Searching among crystals of space group C2 for a prescribed volume per atom

Which of 12 crystals of space group C2 has a volume per atom of 29.19 Å³, within 0.70 Å³, is examined here with PBE in the unnamed code, the volume per atom being calculated for one candidate at a time. Known values of the mean atomic mass for the candidates are collected in the following table.

```
candidate     mean atomic mass (u)
Si3GeO8                       23.7
B3BiO6                        33.7
KMnP2S7                       34.6
Zn2Ge2As3P                    66.5
GaAuGeTe2Se2                 107.5
Rb4Ni3Pd3S8                   60.8
ScInN2                        46.9
Ta4AsP3                      111.5
ZnHg2Te3                     141.6
Au4N3F3                       88.7
Si4Ge3CO16                    24.9
Cd2Sn2As3P                    89.7
```

Earlier results for crystals of space group C2 show that those with a higher mean atomic mass mostly have a larger volume per atom. This trend was used to guide the choice of candidates.

For Si3GeO8, the first crystal calculated, the volume per atom comes out as 15.32 Å³. The result lies below the target. Accordingly, GaAuGeTe2Se2, whose mean atomic mass of 107.5 u is higher, is calculated next and gives 29.02 Å³. With 29.02 Å³, GaAuGeTe2Se2 meets the target, after two runs in total.